Among copper-doped crystals, a crystal with the wanted substitution energy

Among 8 copper-doped crystals, the aim is to find a crystal with a substitution energy of 2.5 eV, within 0.1 eV. The calculations use PBEsol in VASP 6.6.1 and treat one candidate at a time.

The following table lists the distance to the site's neighbours of each candidate, taken from earlier calculations.

```
candidate	crystal structure	defect	mean distance to neighbours (Å)
ZnO	rock salt	Cu-doped, cell of 32 atoms	2.14
FeCo3Ni3Pt	P-4m2	Cu-doped, cell of 32 atoms	2.55
MgZn5Se3S3	P3m1	Cu-doped, cell of 36 atoms	2.35
MgZn3O4	Pm	Cu-doped, cell of 32 atoms	1.98
Li2Mg2BiAs	P-4m2	Cu-doped, cell of 24 atoms	2.98
Fe2CoNi3B6	Amm2	Cu-doped, cell of 24 atoms	2.17
ZnSe	zinc blende	Cu-doped, cell of 32 atoms	2.38
Mg3H3N	Pm-3m	Cu-doped, cell of 28 atoms	2.03
```

Since earlier results for copper-doped crystals show that those with a larger distance to the site's neighbours mostly have a lower substitution energy, the distance to the site's neighbours of each candidate offered a guide to where its substitution energy would lie. The first result is that of Cu-doped MgZn5Se3S3: 1.5 eV. This is too low, so a crystal with a smaller distance to the site's neighbours is next: Cu-doped MgZn3O4, whose distance to the site's neighbours is 1.98 Å. It gives 2.5 eV. This is the crystal sought, since its result meets the target of 2.5 eV.